# Screening crystals that contain titanium for a given density

This section looks for a density of 13.12 g/cm³, within 0.30 g/cm³, among 14 crystals that contain titanium. We compute the density of each candidate separately, with PET-OMAD-S in UPET 0.3.1.

Each candidate is listed below with its known mean atomic mass.

<table>
<tr><th>candidate</th><th>structure</th><th>mean atomic mass (u)</th></tr>
<tr><td>Ti3P2Se3</td><td>P-62m</td><td>55.3</td></tr>
<tr><td>TiPd2PtSi4</td><td>Pm</td><td>71.0</td></tr>
<tr><td>ZrTi3N4</td><td>Imma</td><td>36.4</td></tr>
<tr><td>TiRu2W</td><td>P4/mmm</td><td>108.5</td></tr>
<tr><td>TiCu</td><td>P3m1</td><td>55.7</td></tr>
<tr><td>ZrTi6PtSi8</td><td>Pm</td><td>49.9</td></tr>
<tr><td>Ti3Sn</td><td>P6_3/mmc</td><td>65.6</td></tr>
<tr><td>Li8TiO6</td><td>R-3</td><td>13.3</td></tr>
<tr><td>TiMo3</td><td>Cmmm</td><td>83.9</td></tr>
<tr><td>HfTi7N4</td><td>Imm2</td><td>47.5</td></tr>
<tr><td>TiPt</td><td>CsCl type</td><td>121.5</td></tr>
<tr><td>TiTaCuRu</td><td>F-43m</td><td>98.4</td></tr>
<tr><td>HfTiCN</td><td>R3m</td><td>63.1</td></tr>
<tr><td>Ti10CuSn6</td><td>P-31m</td><td>73.8</td></tr>
</table>

Among crystals that contain titanium, earlier results link a higher mean atomic mass to a higher density in most cases. This guides the search. Ti3P2Se3 is calculated first. It gives 5.27 g/cm³. This lies below the target. We therefore try TiPt, whose mean atomic mass is higher, at 121.5 u. Its result is 13.06 g/cm³. This is the crystal that was looked for. The search took two runs.